14 crystals of space group R-3m are candidates. Target density: 9.214 g/cm³, within 0.200 g/cm³. Each is calculated in turn with SevenNet-0 in SevenNet. Known mean atomic mass of the candidates:

| candidate | mean atomic mass (u) |
|---|---|
| NaBiF4 | 51 |
| NaSbSe2 | 76 |
| InP | 73 |
| Ga5Co2Ru3 | 77 |
| Sc3Al2N5 | 26 |
| Co3NiPd4 | 83 |
| Co3Cu | 60 |
| LiAlF4 | 18 |
| KInS2 | 55 |
| ScInN2 | 47 |
| FePd | 81 |
| AlAgO2 | 42 |
| CuMo | 80 |
| Zr2CN | 52 |

The choice is guided by earlier results for crystals of space group R-3m: where the mean atomic mass is higher, the density is mostly higher. Run 1 is ScInN2, with density at 6.364 g/cm³. That is too low, so the next candidate has a higher mean atomic mass: InP, with 73 u. It gives 4.513 g/cm³. Against the rule of thumb, InP lies further from the target. Mean atomic mass is not the whole story. Continuing. Since the value fell short of the target, the next candidate was Co3NiPd4, with a higher mean atomic mass of 83 u. Its result was 10.222 g/cm³. Linear estimate from the last two results: mean atomic mass about 81 u. Closest remaining is FePd, at 81 u, giving 9.755 g/cm³. The result is too high, so NaSbSe2 follows, its mean atomic mass lower at 76 u. Result 4.721 g/cm³. The last two results, joined by a straight line, reach the target at a mean atomic mass of approximately 80 u. The next candidate is therefore CuMo (80 u), giving 9.283 g/cm³. 9.283 g/cm³ for CuMo meets the target of 9.214 g/cm³, after six runs.